On the pressure required for a given density of Ti2InN (P6_3/mmc)

This section seeks the pressure that brings the density of Ti2InN (P6_3/mmc) to 6.957 g/cm³ within 0.020 g/cm³, using a series of PBEsol calculations in VASP 6.6.1. The set of settings at which calculations were possible is limited to 0, 3, 6, 9 and 12 GPa.

The search begins at 0 GPa, where the value obtained is 6.645 g/cm³. The search has so far produced a value that is too low. As pressure raises the density, the next run is made at 3 GPa, which returns 6.774 g/cm³. The last two results, joined by a straight line, indicate a setting of about 7.3 GPa. The next run uses the closest available value, 6 GPa, and gives 6.894 g/cm³. The value approached the target without reaching it, so the setting is taken further, to 9 GPa, where the result is 7.006 g/cm³. No available setting meets the target. The target of 6.957 g/cm³ lies between the results for the neighbouring settings 6 GPa and 9 GPa, yet neither result falls within the tolerance. The closer of the two is 9 GPa, with 7.006 g/cm³. Linear interpolation between them reaches the target at approximately 7.7 GPa.